The question is at which biaxial strain in the (0001) plane the strain normal to the plane of LuYSe2F2 (R-3m) reaches −0.38 %, within 0.07 %, and r2SCAN+D3(BJ) calculations in the unnamed code are used to find it. The calculations can only be done at -1.6, -0.8, +0.8 and +1.6 %, not at values in between.

The search begins at −0.8 %, which gives 0.38 %.

The value so far is too high, and since a crystal that is stretched in a plane usually gets thinner across it, the next setting to try is +1.6 %, which gives −0.70 %.

Drawing a straight line through the two most recent points puts the target near +0.89 %, so the next run is at +0.8 %, the closest setting available, and it yields −0.34 %.

The run at +0.8 % gives −0.34 %, which satisfies the target, and the search ends after three runs.